## Determination of the pressure that gives LiCl (wurtzite) a prescribed density

Calculations with PBE in GPAW are used to find the pressure at which the density of LiCl (wurtzite) comes to 1.74 g/cm³, allowing a deviation of 0.01 g/cm³. The available settings are restricted to 0, 1, 2, 3 and 4 GPa, and no intermediate values can be computed.

Starting at 0 GPa, one obtains 1.67 g/cm³.

The value obtained so far is too low. Since pressure raises the density, the next run is made at 1 GPa, which gives 1.73 g/cm³.

This value lies within the tolerance, so no further runs are needed.